**A target maximum zone-centre phonon frequency without LO shift among crystals of space group I-4m2 that contain carbon**

The target is a maximum zone-centre phonon frequency without LO shift of 884.2 cm⁻¹, with a tolerance of 10.0 cm⁻¹. There are 12 crystals of space group I-4m2 that contain carbon to choose from. Each maximum zone-centre phonon frequency without LO shift comes from a PBEsol calculation in the unnamed code.

For reference, the table gives the mean nearest-neighbour distance of all candidates. The numbers are from earlier calculations.

| candidate | mean nearest-neighbour distance (Å) |
|---|---|
| Si4SnC5 | 1.92 |
| TaNb2VC4 | 2.17 |
| ZrTi2WC4 | 2.17 |
| VMoC | 1.99 |
| NbVC | 2.02 |
| Ti2Mo2CN | 2.01 |
| TiSiC | 1.94 |
| TiTaNb2C4 | 2.19 |
| Zr2Mo2CN | 2.09 |
| Hf4CN2 | 2.22 |
| WMoC | 2.07 |
| Nb4CN2 | 2.15 |

Among crystals of space group I-4m2 that contain carbon, a larger mean nearest-neighbour distance usually goes with a lower maximum zone-centre phonon frequency without LO shift. The search uses this to pick the next candidate.

Candidate one is TiTaNb2C4. Its calculated maximum zone-centre phonon frequency without LO shift is 662.3 cm⁻¹.

The value falls short of the target. The search moves to a smaller mean nearest-neighbour distance. TiSiC has 1.94 Å and gives 881.5 cm⁻¹.

This matches the target of 884.2 cm⁻¹ within the tolerance. The search ends with this crystal.